The transverse speed of sound of crystals that contain silicon: a search for a target value

We search among 10 crystals that contain silicon for one whose transverse speed of sound equals 4.78 km/s to within 0.20 km/s. Each candidate is calculated in turn, using PET-OMAD-S in UPET.

Each candidate's volume per atom is available from earlier calculations, and the table that follows sets these values side by side.

```json
[
  {"candidate": "TiNbSi2Ge2", "structure": "F222", "volume per atom (Å³)": 14.912},
  {"candidate": "Nb3VSiC3", "structure": "P3m1", "volume per atom (Å³)": 11.738},
  {"candidate": "Ta2Si", "structure": "I4/mcm", "volume per atom (Å³)": 15.816},
  {"candidate": "Si5Ge2C", "structure": "P-42m", "volume per atom (Å³)": 17.654},
  {"candidate": "Si3Ge3N8", "structure": "R-3m", "volume per atom (Å³)": 9.070},
  {"candidate": "Zr2Hf2Si4SeS3", "structure": "I4mm", "volume per atom (Å³)": 16.739},
  {"candidate": "PdPt3Si2Ge2", "structure": "Pm", "volume per atom (Å³)": 15.448},
  {"candidate": "Si2Ge4SnPb", "structure": "Cm", "volume per atom (Å³)": 25.185},
  {"candidate": "Si7GeC8", "structure": "P3m1", "volume per atom (Å³)": 10.540},
  {"candidate": "Si2GeSnC2", "structure": "I-4m2", "volume per atom (Å³)": 15.253}
]
```

For crystals that contain silicon, earlier results suggest that the volume per atom and the transverse speed of sound tend to move in opposite directions: a larger volume per atom mostly comes with a lower transverse speed of sound. This guides the choice of candidates.

1. The first candidate is Si2GeSnC2, and its transverse speed of sound comes out as 3.79 km/s.
2. The result falls short of the target. We therefore choose Si7GeC8, with its smaller volume per atom of 10.540 Å³, and the calculation gives 6.87 km/s.
3. The linear estimate based on the two most recent results is a volume per atom of about 13.738 Å³. TiNbSi2Ge2 comes closest among the remaining crystals, at 14.912 Å³, and gives 4.06 km/s.
4. Being below the target, the result points toward a smaller volume per atom, so we calculate Nb3VSiC3 (11.738 Å³) and find 4.26 km/s.

The results gathered so far, read alongside the rule that steered the search, point to a volume per atom somewhere between 10.540 Å³ and 11.738 Å³ for the crystal we are looking for. None of the remaining candidates lies in that range, so the search stops here. Of all the crystals computed, Nb3VSiC3 came nearest, at 4.26 km/s.